Among 11 crystals with the chalcopyrite structure, the search looks for a lattice parameter a of 5.434 Å, within 0.040 Å. Each candidate receives its own calculation with PBEsol in the unnamed code. The following table lists the mean atomic mass of each candidate, which is already known.

| candidate | mean atomic mass (u) |
|---|---|
| CuInS2 | 61 |
| GaCuSe2 | 73 |
| CdGeAs2 | 84 |
| AgInTe2 | 119 |
| GaAgSe2 | 84 |
| AgGaS2 | 60 |
| ZnSiP2 | 39 |
| CdSiP2 | 51 |
| LiInTe2 | 94 |
| ZnGeP2 | 50 |
| ZnSnAs2 | 83 |

For crystals with the chalcopyrite structure, earlier results link a higher mean atomic mass to a larger lattice parameter a in most cases. The choice of the next candidate follows this trend.

Starting with GaCuSe2, the search obtains 5.570 Å. Since the value lies above the target, the search picks CuInS2, whose mean atomic mass of 61 u is lower. It gives 5.483 Å. The last two results, joined by a straight line, point to a mean atomic mass of about 54 u. CdSiP2 (51 u) lies nearest and gives 5.644 Å. Contrary to the rule of thumb, the value for CdSiP2 lies further from the target, so other factors besides the mean atomic mass play a part. Since the value lies above the target, the search picks ZnSiP2, whose mean atomic mass of 39 u is lower. It gives 5.353 Å. By a linear estimate, the target corresponds to a mean atomic mass of about 42 u. Of the candidates left, ZnGeP2 with 50 u comes closest and returns 5.424 Å. This matches the target of 5.434 Å, and the search ends after five runs.